The question to be answered is which of 10 crystals that contain nickel has a transverse speed of sound of 2.3 km/s, within 0.1 km/s. The transverse speed of sound is calculated for one candidate at a time with EAM in LAMMPS.

The following table gives the known mean atomic mass of every candidate.

| candidate | structure | mean atomic mass (u) |
|---|---|---|
| Fe2Co2NiPd3 | P2/m | 75.9 |
| FeCoNiCu | Pmm2 | 59.3 |
| Fe5Co4Ni | R-3m | 57.4 |
| Fe3Ni | Cu3Au type | 56.6 |
| Fe3CoNi8 | Pmmm | 58.0 |
| Ni2Mo | P6_3/mmc | 71.1 |
| Fe2Co3Ni2Pd | Pmm2 | 64.0 |
| Ni5Cu | Cm | 59.5 |
| CoNi2Pt12 | I4/m | 167.8 |
| CoNi2Pt3 | P2/m | 126.9 |

For crystals that contain nickel, earlier results indicate that the transverse speed of sound is mostly lower where the mean atomic mass is higher. This trend is used in choosing the next candidate.

For Ni5Cu, taken first, the transverse speed of sound comes out as 2.9 km/s. Since the result exceeds the target, the next candidate should have a higher mean atomic mass. CoNi2Pt3 is chosen (126.9 u), and 1.9 km/s is obtained. The value lies below the target. A candidate with a lower mean atomic mass is therefore needed, and Fe2Co2NiPd3, with 75.9 u, is calculated, giving 2.3 km/s. This crystal is therefore the one sought, and the search is ended.